## Finding the biaxial strain in the (11-20) plane that gives Al2GaInN4 (P3m1) the wanted density

For Al2GaInN4 (P3m1), I look for the biaxial strain in the (11-20) plane that brings the density to 5.08 g/cm³, with a tolerance of 0.01 g/cm³. Each run is a PBEsol calculation in Quantum ESPRESSO 7.5. I can only run the calculation at the following settings: -1, 0, +1 and +2 %.

The first run, at 0 %, gives 5.15 g/cm³. My result is too high at this point. Since stretching a crystal usually lowers its density, the next setting should be +2 %. It gives 5.01 g/cm³. If I draw a straight line through the last two results, it meets the target near +1.0 %. I run the closest available setting, +1 %, and obtain 5.08 g/cm³. This is within the tolerance, so the search ends here.